Which of the indium-doped crystals that contain carbon comes closest to the wanted substitution energy

This search runs through 16 indium-doped crystals that contain carbon to find a substitution energy of −1.83 eV, allowing 0.10 eV. Calculations with PET-OMAD-S in UPET 0.3.1 are done for one crystal at a time. The table lists the distance to the site's neighbours of each candidate, taken from earlier calculations.

```json
[
  {"candidate": "TiSi3C4", "crystal structure": "P3m1", "defect": "In-doped, cell of 32 atoms", "mean distance to neighbours (Å)": 2.12},
  {"candidate": "WSiC2", "crystal structure": "P6_3mc", "defect": "In-doped, cell of 32 atoms", "mean distance to neighbours (Å)": 2.17},
  {"candidate": "Ge4SnC", "crystal structure": "P3m1", "defect": "In-doped, cell of 24 atoms", "mean distance to neighbours (Å)": 2.58},
  {"candidate": "Si6GeC5", "crystal structure": "Pmm2", "defect": "In-doped, cell of 48 atoms", "mean distance to neighbours (Å)": 2.18},
  {"candidate": "MgSc6CdC2", "crystal structure": "Fm-3m", "defect": "In-doped, cell of 40 atoms", "mean distance to neighbours (Å)": 3.16},
  {"candidate": "Ge6SnC", "crystal structure": "P3m1", "defect": "In-doped, cell of 32 atoms", "mean distance to neighbours (Å)": 2.35},
  {"candidate": "Si5Ge5SnC", "crystal structure": "Pm", "defect": "In-doped, cell of 24 atoms", "mean distance to neighbours (Å)": 2.52},
  {"candidate": "Ti4AlGeC2", "crystal structure": "P-6m2", "defect": "In-doped, cell of 32 atoms", "mean distance to neighbours (Å)": 2.94},
  {"candidate": "Si3C", "crystal structure": "R3m", "defect": "In-doped, cell of 28 atoms", "mean distance to neighbours (Å)": 2.32},
  {"candidate": "Cr2AlC", "crystal structure": "P6_3/mmc", "defect": "In-doped, cell of 32 atoms", "mean distance to neighbours (Å)": 2.78},
  {"candidate": "GeSn2C", "crystal structure": "R3m", "defect": "In-doped, cell of 28 atoms", "mean distance to neighbours (Å)": 2.35},
  {"candidate": "SnGeSiC", "crystal structure": "R3m", "defect": "In-doped, cell of 28 atoms", "mean distance to neighbours (Å)": 2.19},
  {"candidate": "Si3GeSnC3", "crystal structure": "P3m1", "defect": "In-doped, cell of 32 atoms", "mean distance to neighbours (Å)": 2.21},
  {"candidate": "Cu3HgC", "crystal structure": "R-3m", "defect": "In-doped, cell of 35 atoms", "mean distance to neighbours (Å)": 2.80},
  {"candidate": "GeSiC2", "crystal structure": "R3m", "defect": "In-doped, cell of 28 atoms", "mean distance to neighbours (Å)": 2.19},
  {"candidate": "Si3GeC2", "crystal structure": "Pmm2", "defect": "In-doped, cell of 24 atoms", "mean distance to neighbours (Å)": 2.29}
]
```

Previous results for indium-doped crystals that contain carbon relate the two properties. Those with a larger distance to the site's neighbours mostly have a lower substitution energy, and this directs the choice.

The first candidate is In-doped Ge6SnC. Its substitution energy comes out as −0.02 eV. The value lies above the target. Next comes In-doped Cu3HgC, which has a larger distance to the site's neighbours, namely 2.80 Å, and gives 0.13 eV. The result for In-doped Cu3HgC moved away from the target, against the rule of thumb. The distance to the site's neighbours is evidently not all that counts. The search continues. Since the value is too high, the search moves to a larger distance to the site's neighbours. In-doped MgSc6CdC2, with 3.16 Å, gives −1.80 eV. The search is complete. This crystal is the one that was looked for.